Setting the volume per atom of Zr3Au (Pm-3n) by adjusting the share of Zr replaced by Ta

We look for the share of Zr replaced by Ta that brings the volume per atom of Zr3Au (Pm-3n) to 17.6 Å³, allowing a deviation of 0.1 Å³. Each run uses PBEsol in VASP. Keep in mind that the crystal can be computed at 0, 33.3, 66.7, 83.3 and 100 % only.

At 83.3 %, the first calculation gives 17.8 Å³. The first result exceeds the target. A second point is needed to see the direction, so we calculate at 66.7 % and get 18.2 Å³. That step was in the wrong direction. On the other side, at 100 %, the result is 17.3 Å³. The settings 83.3 % and 100 % are neighbours, and the target of 17.6 Å³ lies between their results, but neither result is within the tolerance. The closer of the two is 83.3 %, with 17.8 Å³. A straight line between the two results reaches the target at about 90 %.